Target: a formation energy of −1.894 eV/atom for CsBaI3 (Pnma), within 0.001 eV/atom. To get there, the share of Cs replaced by Rb is changed and each run is calculated in GPAW with PBEsol. Runs can be done only at 25, 50, 75 and 100 %.

Starting at 100 %, the calculation gives −1.887 eV/atom.

With the first run at the end of the range and the result too high, the search can only go one way. 50 % comes next and gives −1.901 eV/atom.

A straight line through the last two runs reaches the target at about 75 %. The nearest available setting is 75 %, which gives −1.894 eV/atom.

This meets the target of −1.894 eV/atom. Search ends.